Problem: which of the 8 crystals of space group Pm-3 has a degree of spin polarisation near the Fermi level of 21 %, to within 1 %? The degree of spin polarisation near the Fermi level is calculated with PBEsol in GPAW, one candidate at a time. Each candidate's mean atomic mass is already available and is listed here.

| candidate | mean atomic mass (u) |
|---|---|
| V6NiSi | 49 |
| V6GaGe | 56 |
| CoRhMo6 | 92 |
| V6AlGe | 51 |
| CoAgMo6 | 93 |
| CoNiMo6 | 87 |
| CoPtMo6 | 104 |
| V6NiGe | 55 |

In earlier results for crystals of space group Pm-3, the mean atomic mass and degree of spin polarisation near the Fermi level mostly rise together, a higher mean atomic mass going with a higher degree of spin polarisation near the Fermi level. This shapes the choice.

1. First, V6GaGe: 10 %.
2. Since the value falls short of the target, we choose a higher mean atomic mass: CoAgMo6 (93 u), which gives 21 %.

This crystal therefore meets the requirement, which ends the search.